The question is at which strain along [1-100] under uniaxial stress the volume per atom of YAlO3 (P6_3/mmc) reaches 11.64 Å³, within 0.01 Å³. We answer it with r2SCAN calculations in VASP. The available runs are at -2.4, -1.6, -0.8 and 0 % only.

Starting from 0 %, we obtain 11.75 Å³. So far the result is too high. The physics helps here: stretching a crystal usually gives it more volume. Following that, we run -0.8 % and obtain 11.71 Å³. Fit a straight line to the last two results and the target lands at roughly -2.20 %. At -2.4 %, the nearest setting, we get 11.64 Å³. The result matches 11.64 Å³ within the tolerance, which ends the search after three runs.